The question: at which biaxial strain in the (001) plane does the mean nearest-neighbour distance of TiNbAl5Cu (P4/mmm) reach 2.6264 Å, within 0.0050 Å? Calculations with PBEsol in VASP 6.6.1 answer it. Runs are available only at -2, -1, 0, +1 and +2 %.

First run: at −1 %, the result is 2.6550 Å. So far the value is too high. We know that stretching a crystal usually moves its atoms apart. The search therefore moves to −2 %. The result is 2.6282 Å. This meets the target within the tolerance. The search took two runs.